This section determines the biaxial strain in the (001) plane that gives TiWO5 (Pmc2_1) a band gap of 2.18 eV, within 0.02 eV, from PBE calculations in GPAW 26.7.0. The available settings are limited to -2, -1, 0, +1 and +2 %.

A first run at -1 % gives a value of 2.34 eV. Since one run alone does not reveal the direction and the value is too high, we try -2 % next and obtain 2.42 eV. The last two runs define a straight line that meets the target at about +1.0 %. We therefore calculate at +1 %, the nearest option, which gives 2.18 eV. This satisfies the tolerance, and the search concludes.